**Adjusting share of Cd replaced by Hg to reach a set lattice parameter c for ZnCd3S4 (Amm2)**

SevenNet-l3i5 calculations in SevenNet 0.13.0 are used to find at which share of Cd replaced by Hg the lattice parameter c of ZnCd3S4 (Amm2) equals 11.7572 Å, within 0.0040 Å. Calculations can be carried out only at the following settings: 0, 33.3, 66.7 and 100 %.

Starting at 0 %, the result is 11.6676 Å.
Because the opening run used the extreme setting and fell short of the target, the remaining options all lie on one side of it. Next in line is 66.7 %, with a result of 11.7087 Å.
The last step went the right way but not far enough, so the next run is at 100 %, further on. It gives 11.7567 Å.
That result lies within the tolerance, so the search stops here after three runs.